## Screening of crystals that contain arsenic for a given volume per atom

Among 13 crystals that contain arsenic, we searched for one with a volume per atom of 19.151 Å³ to within 0.500 Å³. Each candidate was calculated in turn with PET-OMat-S as implemented in UPET 0.3.1.

The mean atomic mass of each candidate is already known and is listed below.

| candidate | structure | mean atomic mass (u) |
|---|---|---|
| B3SbAs2 | Imm2 | 50.7 |
| In3AsPN | P3m1 | 77.4 |
| NiAs | zinc blende | 66.8 |
| In4AsP3 | Amm2 | 78.4 |
| AlGa3As3P | Cm | 61.5 |
| Al2Ga2Sb3As | Pm | 79.2 |
| Al5GaAs6 | C2/m | 54.5 |
| Au3AsSe4 | I-42m | 122.7 |
| AlGa2Sb2As | P3m1 | 80.8 |
| Ga5InSb5As | Pmm2 | 95.6 |
| Al2In3Sb3As2 | Imm2 | 91.4 |
| Al3InAs4 | Amm2 | 61.9 |
| LaOs4As12 | Im-3 | 105.8 |

For crystals that contain arsenic, earlier results indicate that the volume per atom is mostly larger where the mean atomic mass is higher. The choice of candidates follows this trend.

The first calculation, for Ga5InSb5As, gave 29.965 Å³. Since the value was above the target, we chose a crystal with a lower mean atomic mass. The choice was B3SbAs2, at 50.7 u, which gave 15.367 Å³. A linear estimate from the last two results places the target near a mean atomic mass of 62.3 u. The closest remaining candidate is Al3InAs4 (61.9 u), which gave 24.937 Å³. A linear estimate based on the last two results points to a mean atomic mass of about 55.1 u. The next candidate was therefore Al5GaAs6, at 54.5 u, which gave 18.954 Å³. It is therefore the crystal that was looked for. The search required four runs.